**Finding the pressure that gives SiO2 (P4_12_12) a chosen lattice parameter c**

At which pressure does the lattice parameter c of SiO2 (P4_12_12) reach 6.323 Å, within 0.040 Å? Calculations with PBEsol in VASP answer this. The available settings are 0, 1.5, 3 and 6 GPa, and no others can be run.

The search starts at 0 GPa. The result is 7.038 Å.

So far the result is too high. It is known that pressure usually shortens the lattice parameters. This points to 1.5 GPa as the next setting, which gives 6.743 Å.

A straight line through the last two runs reaches the target at about 3.6 GPa. The nearest available setting is 3 GPa, which gives 6.547 Å.

Drawing a straight line through the last two results puts the target near 4.7 GPa. The next run is at 6 GPa, the nearest setting available, and gives 6.301 Å.

That lies within the tolerance around the target of 6.323 Å. The search stops here.